The task is to find, among 9 crystals that contain hafnium, one with a minimum direct gap of 2.114 eV to within 0.100 eV. Candidates are calculated one by one with PBE in GPAW 26.7.0.

Values of the volume per atom from earlier calculations are given for each candidate in the table below.

| candidate | volume per atom (Å³) |
|---|---|
| Hf5GeN8 (Pm) | 15.63 |
| HfSnO4 (P2_1/c) | 12.71 |
| ZrHf3O8 (Amm2) | 11.36 |
| Ba2HfPbO6 (Fm-3m) | 15.55 |
| Zr3HfO8 (I-42m) | 11.42 |
| NaScHf2O6 (I-42m) | 12.67 |
| Hf5SiN8 (I-4) | 13.20 |
| HfSiGe2N4O2 (P1) | 15.26 |
| HfGe2SnO8 (I-4) | 10.72 |

For crystals that contain hafnium, earlier calculations indicate that the minimum direct gap is mostly smaller where the volume per atom is larger. The selection of candidates follows this trend.

1. The first candidate is HfSiGe2N4O2, with a minimum direct gap of 2.883 eV.
2. With the result above the target, Hf5GeN8 follows, having a volume per atom of 15.63 Å³, which is larger. Its result is 1.269 eV.
3. Drawing a straight line through the two latest results gives a volume per atom of roughly 15.44 Å³. Ba2HfPbO6, with 15.55 Å³, is nearest among those remaining and returns 2.059 eV.

As the value meets the target of 2.114 eV within the tolerance, the search ends with this crystal.